# Band gap of W2Te2SeS (P3m1) as a function of pressure

The aim is to set the pressure so that W2Te2SeS (P3m1) reaches a band gap of 0.969 eV, to within 0.005 eV. Calculations with GLLB-SC in GPAW 26.7.0 are used for this. The geometries come from an earlier relaxation with r2SCAN+rVV10. Runs are only possible at 0, 0.5, 1 and 2 GPa.

Run one, at 0 GPa, returns 1.063 eV. The first setting was the outermost one available. Its value was too high. So the remaining choices all lie on one side. We try 1 GPa next and obtain 1.037 eV.

That step went the right way but not far enough. We go further, to 2 GPa. This gives 0.968 eV. This is within the tolerance, so the search ends.